We look for the biaxial strain in the (001) plane that brings the mean nearest-neighbour distance of Ca4SbPO (I4mm) to 2.595 Å, within 0.001 Å, using SevenNet-l3i5 calculations in SevenNet 0.13.0. We can compute the crystal only at -0.8, 0, +0.8 and +1.6 %.

The first run, at 0 %, gives 2.601 Å. The value so far is too high. Since stretching a crystal usually moves its atoms apart, the next run moves to -0.8 %, which gives 2.595 Å. This one is within the tolerance, and the search finishes.